Using PBE in GPAW, we calculate the electron affinity of 13 films that contain oxygen one by one until one reaches 2.184 eV within 0.100 eV. The table lists the band gap of each candidate as obtained in earlier calculations.

```
candidate         crystal structure                    film  band gap (eV)
TaNO(001)                      C2/m                   6.4 Å            1.9
MgZn2CdO4(010)                   Cm                   6.8 Å            1.4
BaWO4(001)                   I4_1/a                   6.5 Å            4.6
ZnSnO3(100)                    C2/m                   6.3 Å            0.6
AlAgO2(11-20)                  R-3m                   7.3 Å            1.4
Al4GeO8(001)                   C2/m                  15.2 Å            1.9
ZrTiO4(001)                P2_12_12                  11.4 Å            2.5
TiSnO4(110)                  I4_1md                   7.1 Å            2.1
Mg2SO(110)                   P4/mmm                  19.4 Å            3.0
GeO2(0001)                   P3_121                   9.6 Å            3.3
Zr3Sn2O10(100)                    –  9 Å, Sn at the surface            0.6
Mg2ZnCdO4(11-20)               P3m1                   8.4 Å            1.6
Na2TaNbO6(11-20)                R-3                  11.1 Å            2.8
```

For films that contain oxygen, earlier results link a larger band gap mostly to a smaller electron affinity. The next candidate is chosen accordingly. We start with Zr3Sn2O10(100). Its electron affinity comes out as 5.108 eV. The result is above the target, so the next candidate has a larger band gap. GeO2(0001), at 3.3 eV, gives 4.926 eV. Above target. The next candidate, BaWO4(001), has a larger band gap of 4.6 eV and gives 2.274 eV. The target of 2.184 eV is met, and the search ends with this crystal.